## Target band gap among crystals that contain phosphorus

Search over 10 crystals that contain phosphorus for a band gap of 1.2 eV within 0.1 eV. Method: r2SCAN in VASP, one candidate per run. All structures had been relaxed with PBE first. The table gives the known mean atomic mass for every candidate.

<table>
<tr><th>candidate</th><th>mean atomic mass (u)</th></tr>
<tr><td>Cd3Cu3P4 (P-42m)</td><td>65.2</td></tr>
<tr><td>Cu6AsPS8 (Pm)</td><td>46.5</td></tr>
<tr><td>SnP (P6_3/mmc)</td><td>74.8</td></tr>
<tr><td>GaInSbP (R3m)</td><td>84.3</td></tr>
<tr><td>KSiSn2P3 (Pmc2_1)</td><td>56.8</td></tr>
<tr><td>BaFe2P2O8 (P-1)</td><td>33.8</td></tr>
<tr><td>InPt5P (P4/mmm)</td><td>160.2</td></tr>
<tr><td>Y2PTe2O (P-3m1)</td><td>80.0</td></tr>
<tr><td>GaPb3PO7 (P6_3mc)</td><td>69.5</td></tr>
<tr><td>K4Li2AsP (Amm2)</td><td>34.5</td></tr>
</table>

In earlier results for crystals that contain phosphorus, mean atomic masses and band gaps mostly move in opposite directions, a higher mean atomic mass going with a smaller band gap. This guides the choice.

First: SnP, giving 0.0 eV. Too low. Next is K4Li2AsP, whose mean atomic mass is lower (34.5 u). Result: 1.2 eV. So this crystal is the one sought.